**Si3Sn (P3m1): reaching a target mean nearest-neighbour distance by varying the share of Si replaced by Ge**

Here I looked for the share of Si replaced by Ge that gives Si3Sn (P3m1) a mean nearest-neighbour distance of 2.462 Å, allowing a deviation of 0.003 Å. All runs used PET-OMAD-S in UPET. One thing to be aware of is that the setting cannot be varied freely. Runs are possible at 0, 33.3, 66.7 and 100 % and at no other values.

At 33.3 %, the starting point, the result is 2.456 Å. Too low so far. To see which way the value moves, a second run was made at 66.7 %, with the result 2.463 Å. That is within the tolerance, so the search stops here.